### Data on YSc2N3 (P4/mmm): biaxial strain in the (100) plane and the resulting strain normal to the plane

This section records a search for the biaxial strain in the (100) plane that brings the strain normal to the plane of YSc2N3 (P4/mmm) to 0.73 %, with a tolerance of 0.07 %. All runs use PBEsol in GPAW 26.7.0. Calculations are available only at the following settings: -1.5, -0.75, +0.75 and +1.5 %.

The first run, at −0.75 %, gives 0.39 %.

The next run uses −1.5 % and gives 0.78 %. This choice follows from the value so far being too low, since a crystal that is stretched in a plane usually gets thinner across it.

The result agrees with the target of 0.73 % within the tolerance, so the search stops here.